We look for the strain along [100] under uniaxial stress at which BaSrTa2O6 (Amm2) has a mean nearest-neighbour distance of 2.1930 Å, within 0.0008 Å, and run PBE calculations in the unnamed plane-wave code to find it. For this question, the data set offers runs at 0, +0.8, +1.6 and +2.4 % and nowhere else.

A first run at 0 % returns 2.1826 Å. The value so far is too low. Since stretching a crystal usually moves its atoms apart, the search moves to +0.8 %, which gives 2.1876 Å. From a linear estimate through the last two points, the target lies near +1.66 %. We take +1.6 %, the nearest setting, and get 2.1927 Å. This value falls within the tolerance of the target, so the search ends here after three runs.